## Finding a match for a given formation energy in crystals of three elements

Which of these 14 crystals of three elements has a formation energy of -0.4954 eV/atom, within 0.0400 eV/atom? We calculate the formation energy one candidate at a time, using revPBE+D3 in SIESTA.

Earlier calculations give the mean nearest-neighbour distance of each candidate:

```
candidate  structure  mean nearest-neighbour distance (Å)
HgCdSe2          R3m                                 2.67
Al2SbAs           Cm                                 2.53
Al5SbP4          I-4                                 2.40
Cd2AsI          P3m1                                 2.71
BiSb3S6          R3m                                 2.76
BiSb3Te6         R3m                                 3.09
MgCdI4        P2_1/m                                 2.79
Cu2SnS3           Cc                                 2.31
BiSb3Se6         R3m                                 2.89
Al2SbP            Cm                                 2.45
GaIn2As3       I-4m2                                 2.59
Al3GaO6           Cm                                 1.83
GaIn3Sb4       P-43m                                 2.77
Na9SbP2         Immm                                 3.02
```

Earlier results on crystals of three elements are used here. In that group, the formation energy is mostly higher where the mean nearest-neighbour distance is larger.

We start with Al2SbAs. Result: -0.3212 eV/atom. Above target. Next candidate: Al2SbP, whose mean nearest-neighbour distance is smaller at 2.45 Å. Result: -0.3737 eV/atom. A linear estimate puts the target at about 2.26 Å in mean nearest-neighbour distance. The nearest candidate left is Cu2SnS3, with 2.31 Å. Result: -0.4221 eV/atom. Too high. We choose Al3GaO6, with a smaller mean nearest-neighbour distance of 1.83 Å. It gives -2.6822 eV/atom. The search ends here without a match. The expected mean nearest-neighbour distance lies between 1.83 Å and 2.31 Å. This follows from the data collected and the rule used to pick candidates. The untried candidates all lie outside this range. Cu2SnS3 came closest, with -0.4221 eV/atom.